Among 13 crystals that contain nickel, we look for one with a density of 7.64 g/cm³ within 0.20 g/cm³, calculating the density with PBEsol in VASP 6.6.1 for one candidate at a time. For all candidates, the mean atomic mass is known in advance, as the following table shows.

```
candidate	structure	mean atomic mass (u)
NiCu5	P4/mmm	62.7
Cs4NiAs2Cl12	R-3m	61.3
La2Ga4NiPd	Amm2	90.2
Zn3GaNi3Sb	Amm2	70.5
In6Ni2CuAg3Au3	R3	119.0
HfNi4P2	P4_2/mnm	67.9
InNi3	I4/mmm	72.7
CoNi2Ge6	I4/mmm	68.0
SrVNiAs2	I-4m2	69.4
Hf6CoNi3Si6	Cm	92.2
Ni3Ag2Sn2	C2/m	89.9
La2Zn2CoNi7	P-6m2	73.2
NiO	rock salt	37.3
```

Among crystals that contain nickel, a higher mean atomic mass mostly goes with a higher density, according to earlier results. The search uses this to pick the next candidate.

1. The first candidate is Zn3GaNi3Sb, and its density comes out as 8.67 g/cm³.
2. The value exceeds the target, so we move to Cs4NiAs2Cl12, whose mean atomic mass of 61.3 u is lower. It gives 3.69 g/cm³.
3. From a linear estimate through the last two results, the target lies at a mean atomic mass of about 68.6 u. The closest remaining crystal, CoNi2Ge6 (68.0 u), gives 7.58 g/cm³.

This crystal meets the target of 7.64 g/cm³, and the search stops.